### Searching crystals of space group P6/mmm for a wanted melting point

Out of 8 crystals of space group P6/mmm, we want the one with a melting point of 1892 K, within 30 K. Calculations use PBEsol in VASP and treat one candidate at a time. Melting was simulated with a machine-learned potential, and the result corrected to PBEsol.

From earlier calculations we have the following values of bulk modulus for the candidates.

```
candidate,bulk modulus (GPa)
SrGa2,46.9
SrZn5,66.2
YZn5,93.5
LaGa2,74.0
CaPt5,193.2
CaCu5,105.5
YGa2,81.2
CaZn5,73.0
```

Among crystals of space group P6/mmm, a higher bulk modulus has so far mostly gone with a higher melting point. This guides the choice of the next candidate.

The first calculation, for YZn5, gives 1079 K. As the value falls short of the target, the next candidate is chosen with a higher bulk modulus. This is CaPt5 (193.2 GPa), which yields 1905 K. That makes it the crystal we set out to find.